**Search for a target shear modulus among crystals that contain oxygen**

The aim is to find which of 12 crystals that contain oxygen has a shear modulus of 87.54 GPa, within 3.00 GPa. The shear modulus is calculated for one candidate at a time with SevenNet-l3i5 in SevenNet 0.13.0. The table below lists the volume per atom of each candidate as obtained in earlier calculations.

| candidate | structure | volume per atom (Å³) |
|---|---|---|
| Zn2Si2GeO8 | C2/m | 11.46 |
| La2ScO2 | I4/mmm | 27.75 |
| ZrHfGe2O8 | I-4m2 | 12.00 |
| Ba3Nb2PbO9 | P-3m1 | 16.70 |
| HfV3O8 | Immm | 10.94 |
| MoPb3O8 | Immm | 14.73 |
| ZrZn2GeO6 | R3 | 11.06 |
| LuGa2InO6 | P-3m1 | 12.06 |
| LaTiAsO6 | P312 | 12.94 |
| Ba3HfPb2O9 | P4/mmm | 15.92 |
| Ca2In2O5 | I4/mmm | 15.70 |
| Cu2HgSiO4 | P-3m1 | 12.51 |

Previous results for crystals that contain oxygen show volume per atom and shear modulus varying in opposite directions in most cases, those with a larger volume per atom having a lower shear modulus. This was used to direct the search.

1. The search begins with Ba3Nb2PbO9, which gives 37.28 GPa.
2. To raise the result, a candidate with a smaller volume per atom is selected: HfV3O8 (10.94 Å³), giving 87.00 GPa.

Its value lies within the tolerance, and it is thus the crystal sought.